Calculations with PBEsol in the unnamed plane-wave code were used to determine the thickness of a film with (110) faces at which TaMoN (P4/nmm) attains a density of states near the Fermi level of 0.60 states/eV per atom, within 0.01 states/eV per atom. Within this study, runs can be made at 4.3, 6.5, 8.7 and 10.8 Å and at no other setting.

A first calculation at 6.5 Å results in 0.55 states/eV per atom.

To establish a direction after this too-low value, we calculated at 4.3 Å, obtaining 0.60 states/eV per atom.

Since this result is within the tolerance, no further runs were needed. In total, the search took two runs.